# Adjusting share of S replaced by As to reach a target distance to the site's neighbours for WS2 (sheet)

Using SevenNet with SevenNet-0, we determined which share of S replaced by As brings the distance to the site's neighbours of WS2 (sheet) to 2.5528 Å, allowing a deviation of 0.0008 Å. Runs are available at 0, 4.17, 7.14 and 12.5 % and at no other settings.

A calculation at 0 % gives a value of 2.4213 Å. Since the first run was made at an extreme setting and the value obtained was too low, the remaining settings all lie on one side. Of these, 4.17 % is the next, and it gives 2.5508 Å. The change is in the correct direction but too small. A run at 12.5 %, further along, gives 2.5614 Å.

As the target falls between the results for 4.17 % and 12.5 %, the next run was placed at 7.14 %. The value obtained is 2.5529 Å. As this falls within the tolerance, the search stops, having taken four runs in total. Interpolation between the calculated points suggests that exactly 2.5528 Å corresponds to approximately 7.00 %.